Which crystal should we pick? The candidates are 12 crystals that contain aluminium. The goal is a density of 4.1 g/cm³, within 0.1 g/cm³. We compute the density of each candidate separately, with PET-OMat-S in UPET.

We already know the mean atomic mass for every candidate. Here it is:

\begin{tabular}{lrr}
\hline
candidate & structure & mean atomic mass (u) \\
\hline
Al4Co2NiAg & Pmmm & 49.0 \\
Al4Ni3Cu2Ir & P3m1 & 60.3 \\
TiAl2Co & P4/mmm & 40.2 \\
LaAl3Au & I4mm & 83.4 \\
Al4NiAu & Cccm & 60.6 \\
Al5GaAs6 & Cm & 54.5 \\
Al3SbP2 & I-4m2 & 44.1 \\
AlIn6Sb3As4 & R3m & 98.6 \\
GaAl3N4 & Cm & 25.8 \\
BeAl2SiN4 & I-42m & 18.4 \\
Al3GaPd2 & Fmm2 & 60.6 \\
Al4SbAsP2 & Amm2 & 45.8 \\
\hline
\end{tabular}

For crystals that contain aluminium, past results show a trend. When the mean atomic mass is higher, the density is mostly higher as well. We let this guide the search.

The first candidate is Al3SbP2. Its density comes out at 3.1 g/cm³.

With the result below the target, the search moved to Al4NiAu, whose mean atomic mass is higher at 60.6 u, and obtained 6.4 g/cm³.

A linear estimate gives a mean atomic mass of about 49.1 u. We choose Al4Co2NiAg, whose mean atomic mass of 49.0 u is the closest remaining. The calculation gives 6.3 g/cm³.

Too high, so the next pick has a lower mean atomic mass. That is Al4SbAsP2, at 45.8 u, and it comes out at 3.2 g/cm³.

After four runs, the search stops here. The results so far and the search rule point to a mean atomic mass between 45.8 u and 49.0 u. None of the untried candidates has a value in that range. The closest result was that of Al4SbAsP2, at 3.2 g/cm³.